Our task is to find, among 10 crystals that contain magnesium, a crystal with a band gap of 4.483 eV, within 0.100 eV. Each candidate is calculated in turn with PBE0, using VASP. The starting point for these calculations was a set of structures already relaxed with r2SCAN.

As a guide, the following table gives the known mean atomic mass of each candidate.

\begin{tabular}{lrr}
\hline
candidate & structure & mean atomic mass (u) \\
\hline
Mg4IBr7 & Cm & 65.29 \\
Li2MgSnSe2S2 & Pc & 47.37 \\
MgSc4ZnS8 & F-43m & 37.57 \\
Mg4Te3Se & P-43m & 69.87 \\
Mg3ZnO4 & P-43m & 25.29 \\
MgVO3 & Cmcm & 24.65 \\
MgHgSe2 & P3m1 & 95.71 \\
RbMgBi & P4/nmm & 106.25 \\
Mg2ZnCd2HgTe6 & P1 & 108.75 \\
MgZrO3 & P4mm & 32.71 \\
\hline
\end{tabular}

Since earlier results for crystals that contain magnesium mostly pair a higher mean atomic mass with a smaller band gap, we can use the mean atomic mass to steer the search among these candidates. The first candidate is MgSc4ZnS8, and the calculation gives a band gap of 2.733 eV. Since the value is too low, the search turns to a lower mean atomic mass, choosing MgVO3 (24.65 u). It gives 4.783 eV. A straight line through the last two results puts the target at a mean atomic mass of about 26.54 u. Of the crystals left, Mg3ZnO4 comes nearest, with 25.29 u, and it gives 5.151 eV. The rule of thumb fails for Mg3ZnO4, whose result lies further from the target, and this reminds us that the mean atomic mass is not the only influence. We carry on with the search. As the last result is too high, we pick MgZrO3, whose mean atomic mass of 32.71 u is higher, and find 4.437 eV. With this result inside the tolerance, we have found the crystal we were looking for.